We want to find the biaxial strain in the (001) plane at which the in-plane stress of Ti2AlGa (Pmmm) reaches -2.4 GPa, within 0.4 GPa. We answer this with calculations using PBE in VASP. The runs are limited to -2, -1, +1 and +2 %.

We begin with a run at +1 %. It gives 2.2 GPa. It is known that more stretching needs more tensile stress. The current value is too high, so the next setting was -1 %. This run gave -2.2 GPa. This is within the tolerance, and the search is finished.